# Picking a crystal with a set density from crystals of space group P-4m2 that contain selenium

The question is which of 12 crystals of space group P-4m2 that contain selenium has a density of 5.47 g/cm³, within 0.09 g/cm³. The density is calculated with r2SCAN in the unnamed code, one candidate at a time.

The mean atomic mass is already known for every candidate, as listed below.

| candidate | mean atomic mass (u) |
|---|---|
| MgMnSe2 | 59 |
| Ca2CdSe2F2 | 56 |
| LiAl3As2Se2 | 49 |
| Sr2CdSe2F2 | 69 |
| LiGa3As2Se2 | 65 |
| Sc3AgAs2Se2 | 69 |
| MgCdSe2 | 74 |
| Zr2HfTiSe8 | 87 |
| Ga3CuP2Se2 | 62 |
| ZnCdSe2 | 84 |
| In3AgAs2Se2 | 95 |
| HgPbSe2 | 141 |

To pick the next candidate, it helps that earlier results for crystals of space group P-4m2 that contain selenium show the density mostly rising with the mean atomic mass: a higher mean atomic mass tends to mean a higher density. A first run on MgMnSe2 yields 3.84 g/cm³. With the last result too low, In3AgAs2Se2 follows (mean atomic mass 95 u, which is higher), and it gives 5.57 g/cm³. Drawing a straight line through the last two points, the target sits near a mean atomic mass of 93 u. The closest remaining candidate is Zr2HfTiSe8 at 87 u, which gives 6.15 g/cm³. That moved away from the target for Zr2HfTiSe8, so the rule based on mean atomic mass clearly has limits. With the last result too high, Sr2CdSe2F2 follows (mean atomic mass 69 u, which is lower), and it gives 5.15 g/cm³. A straight line through the last two results puts the target at a mean atomic mass of about 75 u. Of those left, MgCdSe2 comes nearest (74 u), and it gives 4.44 g/cm³. Against expectation, MgCdSe2 lands further from the target, which shows that mean atomic mass isn't the only factor. Since the result is below the target, I picked ZnCdSe2, with a higher mean atomic mass of 84 u, and got 5.44 g/cm³. This crystal matches 5.47 g/cm³ within tolerance, which ends the search.